This search concerns Ta2AsP (Imm2). We want its distance to the site's neighbours to come to 2.626 Å, within 0.001 Å, by choosing the share of Ta replaced by Hf. Each setting is calculated with PBE in the unnamed code. Only a fixed set of settings is available. These are 0, 5.56, 10 and 25 %.

The first setting tried is 25 %. It yields 2.629 Å. The first run was made at an extreme setting. Its result was too high. That leaves only the settings on one side. The next choice is 10 %, which gives 2.626 Å. The tolerance is met. The search took two runs in total.